For Al3NiW (I4mm), we want the pressure that gives a lattice parameter a of 3.115 Å within 0.004 Å. Calculations with PBE in Quantum ESPRESSO settle this. The set of possible settings is limited to 0, 2.5, 5, 7.5 and 10 GPa.

Our first run is at 0 GPa. It yields 3.139 Å. The current result is too high. We know that pressure usually shortens the lattice parameters, so we move to 5 GPa, and the value there is 3.096 Å. A straight line through the last two runs reaches the target at about 2.8 GPa. The nearest available setting is 2.5 GPa, which gives 3.117 Å. This result is close enough to 3.115 Å, so we stop here.